### Crystals of space group Imm2: screening by transverse speed of sound

The transverse speed of sound of 10 crystals of space group Imm2 is calculated one by one with PET-MAD-S 1.6 in UPET until one comes to 4.38 km/s within 0.09 km/s.

Known volume per atom of the candidates, from earlier calculations:

```
candidate,volume per atom (Å³)
Al2Ga2InN5,11.7
MgBe4Se4S,18.2
ZrHf3NbC3N2,12.0
ZnHg2S3,23.7
YScInN3,12.9
Al2Ga3Sb3N2,20.3
AlGa2As2P,22.0
Zn3CdHgSe5,25.2
Al6InAs6P,23.3
Al4GaAs2P3,21.4
```

The candidates are crystals of space group Imm2. Earlier results for crystals of space group Imm2 indicate that a larger volume per atom mostly comes with a lower transverse speed of sound, and this guides which candidate is tried.

YScInN3 comes first and gives 4.14 km/s. The next candidate, Al2Ga2InN5, has a smaller volume per atom of 11.7 Å³ and gives 4.37 km/s. With this result the crystal meets the target of 4.38 km/s, after two runs in all.